Target: an ionisation energy of 4.31 eV within 0.10 eV, among 12 films that contain barium. Each candidate is calculated in turn with HSE06 in VASP 6.6.1. The crystal structures were relaxed beforehand with PBE.

Values of band gap for the candidates, taken from earlier calculations:

| candidate | crystal structure | film | band gap (eV) |
|---|---|---|---|
| BaS(110) | rock salt | 6.8 Å | 2.0 |
| Ba2S3(110) | I4_1md | 4.3 Å | 2.7 |
| BaCd2As2(10-11) | P-3m1 | 3.5 Å | 1.6 |
| BaSrMg4N4(110) | – | 11 Å, Sr at the surface | 0.5 |
| Ba2TiO4(001) | I4/mmm | 6.7 Å | 3.2 |
| BaF2(111) | fluorite | 14.5 Å | 7.8 |
| BaCaMg4N4(110) | – | 11 Å, Ca at the surface | 0.6 |
| BaZrS3(100) | Pnma | 10.8 Å | 1.8 |
| Ba2Te3(110) | I4_1md | 4.7 Å | 2.0 |
| Ba2LaNbO6(010) | C2/m | 12.3 Å | 3.6 |
| BaTe(110) | rock salt | 10.0 Å | 2.3 |
| Ba3Zn2As4(010) | C2/m | 9.0 Å | 0.5 |

In earlier results for films that contain barium, the ionisation energy is mostly higher where the band gap is larger. Candidates are chosen accordingly. First candidate: BaSrMg4N4(110), giving 3.46 eV. Since the value is too low, the search moves to a larger band gap: BaCd2As2(10-11) (1.6 eV), giving 4.25 eV. This crystal meets the target 4.31 eV within the tolerance and ends the search after two runs.